## Finding the biaxial strain in the (100) plane that gives CuSnH12N2O6 (P-1) the volume per atom we want

We now use VASP and r2SCAN+D3(BJ) to find out at what biaxial strain in the (100) plane the volume per atom of CuSnH12N2O6 (P-1) comes to 7.16 Å³, allowing a tolerance of 0.03 Å³. Only the following settings are available for the runs: -3, -1.5, 0, +1.5 and +3 %.

Our first calculation is at 0 %. The result is 7.48 Å³. At the moment the value is too high. It helps to recall that stretching a crystal usually gives it more volume. Following this, we choose -1.5 %, and the result is 7.32 Å³. Fitting a straight line to the last two runs puts the target at about -3.0 %. Running at the nearest available setting, -3 %, we obtain 7.16 Å³. We have found it: -3 % gives 7.16 Å³, close enough to 7.16 Å³.